Calculations with PBEsol in the unnamed code were used to find the share of Zn replaced by Cd at which ZnO (wurtzite) has a longitudinal speed of sound of 4.72 km/s, within 0.09 km/s. No runs can be made at settings other than 0, 33.3, 50, 83.3 and 100 %.

The first run, at 33.3 %, gave 5.27 km/s. Too high a value was obtained, and one run does not show which way to go. A second run at 50 % gave 4.99 km/s. The direction was right but the step too short, so the search went on to 83.3 %, which gave 4.55 km/s. The search ended without a suitable setting. The results for 50 % and 83.3 %, which are neighbours among the available settings, enclose the target of 4.72 km/s, yet both lie outside the tolerance. 83.3 % comes closest, at 4.55 km/s, and linear interpolation between the two gives about 70 % for the target.